## Searching films with (010) faces for a given electron affinity

Among 8 films with (010) faces, I look for one with an electron affinity of 2.5 eV, allowing 0.1 eV either way. Each candidate is calculated separately with r2SCAN in VASP 6.6.1. For the structures themselves I relied on a prior relaxation with PBEsol. The table shows the band gap of the candidates, taken from earlier calculations.

| candidate | crystal structure | film | band gap (eV) |
|---|---|---|---|
| Ga2AsP(010) | Cm | 5.9 Å | 1.2 |
| MgCd3S4(010) | P2_1/m | 9.5 Å | 0.3 |
| Si2Ge2H(010) | – | 13 Å, H-capped, H at the surface | 0.7 |
| Ge3TeSeS(010) | Cm | 9.9 Å | 0.7 |
| ZrO2(010) | Pnma | 8.0 Å | 5.1 |
| Sc2GeTe3Se(010) | Imm2 | 8.7 Å | 0.4 |
| Ge2SnTe2Se(010) | Cm | 10.4 Å | 0.5 |
| K3Se2Cl3O7(010) | – | 8 Å, Se at the surface | 2.7 |

Earlier results on films with (010) faces link a larger band gap to a smaller electron affinity in most cases, and I rely on that when picking candidates. I start with MgCd3S4(010), whose electron affinity comes out as 4.7 eV. Since the value is too high, I choose a crystal with a larger band gap, namely K3Se2Cl3O7(010) at 2.7 eV. Its result is 3.3 eV. Too high, so the next candidate should have a larger band gap. I pick ZrO2(010), with 5.1 eV, which gives 2.5 eV. This crystal meets the requirement, so no further candidates need to be checked.